## Minimum direct gap screening of crystals that contain nitrogen against a target value

Among 10 crystals that contain nitrogen, one is sought whose minimum direct gap equals 2.8 eV to within 0.1 eV. Calculations with HSE06 in VASP are made for a single candidate at a time. Note on method: the structures were relaxed with PBE ahead of, and independently of, the calculations reported here. Each candidate's mean atomic mass is known beforehand and is given in the table below.

```
candidate          mean atomic mass (u)
AlGa2As2N (I-4m2)                 55.05
Ga2AsN (P-4m2)                    57.09
ZnSiN2 (Pna2_1)                   30.37
Ba6TeCN2 (P-6m2)                  99.16
Sc8GaInN10 (P-1)                  34.21
Ga3InN4 (P3m1)                    47.50
Sr2NF (R-3m)                      52.06
YBe2N2Cl (P-6m2)                  28.40
Sc3InN4 (C2/m)                    38.21
ScGa2BN4 (Pm)                     31.41
```

Among crystals that contain nitrogen, a higher mean atomic mass has mostly gone with a smaller minimum direct gap in earlier results. This trend is used to choose which candidate to try. The search starts with AlGa2As2N, which gives 0.6 eV. Since the result is below the target, YBe2N2Cl is chosen next for its lower mean atomic mass of 28.40 u. Its result is 2.7 eV. The search stops at YBe2N2Cl, whose value of 2.7 eV meets the target of 2.8 eV. In all, two runs were needed.